### Target lattice parameter c of Cu4Ag3Pt (Pmm2) and the corresponding share of Cu replaced by Pd

At what share of Cu replaced by Pd does Cu4Ag3Pt (Pmm2) have a lattice parameter c of 7.521 Å, within 0.010 Å? This is determined by calculation, using PET-MAD-S 1.6 in UPET. The settings that can be calculated are 0, 6.25, 12.5 and 25 %. Values in between cannot be run.

The initial run was made at 25 % and gave 7.737 Å. Because the first setting was at the edge of the range and its value was too high, the remaining settings all lie in one direction. 6.25 % follows and returns 7.516 Å. This meets the target of 7.521 Å within tolerance. The search is complete after two runs. For exactly 7.521 Å, interpolation between the runs gives a setting of about 6.67 %.